Among 12 sheets that contain tungsten, one with a minimum direct gap of 1.91 eV to within 0.05 eV is sought. Each candidate in turn is calculated with PBE+D3(BJ) in VASP 6.6.1. From earlier calculations, the mean nearest-neighbour distances of the candidates are as follows.

| candidate | form | mean nearest-neighbour distance (Å) |
|---|---|---|
| W2Mo2Te3S5 | 2 layers | 2.477 |
| WS2 | turned 180°, S over W | 2.409 |
| WMoSe4 | 3 layers | 2.532 |
| WMo2Se3S3 | single layer | 2.445 |
| Cu2WS4 | single layer | 2.264 |
| W2TeS3 | single layer | 2.459 |
| WMoTe3S | 3 layers | 2.564 |
| WSeS | turned 180°, Se over a hollow | 2.454 |
| WMo3S8 | single layer | 2.403 |
| WTeS | parallel, S over W | 2.525 |
| W2Mo2Se3S5 | 2 layers | 2.433 |
| W5Se4S6 | 2 layers | 2.438 |

Among sheets that contain tungsten, a larger mean nearest-neighbour distance has mostly gone together with a smaller minimum direct gap in earlier results, and the choice of candidates follows this trend. The search starts with WMo3S8, which gives 1.79 eV. To raise the value, a crystal with a smaller mean nearest-neighbour distance is needed. Cu2WS4, with 2.264 Å, gives 1.94 eV. The result agrees with 1.91 eV within the tolerance, which identifies this crystal as the one sought.